The Fermi velocity of Mn2SeS (P-6m2) as a function of strain along [1-100] under uniaxial stress

For Mn2SeS (P-6m2), we seek the strain along [1-100] under uniaxial stress that brings the Fermi velocity to 2.67 ×10⁵ m/s, allowing a deviation of 0.01 ×10⁵ m/s. The values come from GPAW calculations with PBEsol. Calculations are available at -2, -1, 0 and +1 % and at no other settings.

Starting at 0 % gives a value of 2.85 ×10⁵ m/s. Because one result cannot indicate the direction, and this one lies above the target, a second point at −1 % is calculated. It comes out at 2.76 ×10⁵ m/s.

According to a straight line through the two most recent results, the target lies at about −2.0 %. Since the nearest setting available is −2 %, the next run is made there and gives 2.67 ×10⁵ m/s. The target of 2.67 ×10⁵ m/s is thereby met within the tolerance, after three runs in all.

In the table below, the runs are listed once more, in the order in which they were performed.

```
strain (%)  mean Fermi velocity (×10⁵ m/s)
0                                     2.85
−1                                    2.76
−2                                    2.67
```